For Li2PdH4 (I4/mmm), the biaxial strain in the (001) plane is varied until the minimum optical phonon frequency comes within 4.0 cm⁻¹ of 190.7 cm⁻¹, with each setting calculated in VASP at the PBE level. Runs are possible at the following settings only: -3, -1.5, 0, +1.5 and +3 %.

A first calculation at 0 % yields 203.5 cm⁻¹.

This value is above the target. Since the direction of the required change cannot be inferred from a single run, a second run is made at +3 %, which gives 132.8 cm⁻¹.

Between 0 % and +3 %, where the target is known to lie, a run at +1.5 % is made and gives 192.3 cm⁻¹.

With this result inside the tolerance, the search is complete after three runs.

The runs are summarized in the following table in chronological order.

| strain (%) | min. optical phonon at Γ (cm⁻¹) |
|---|---|
| 0 | 203.5 |
| 3 | 132.8 |
| 1.5 | 192.3 |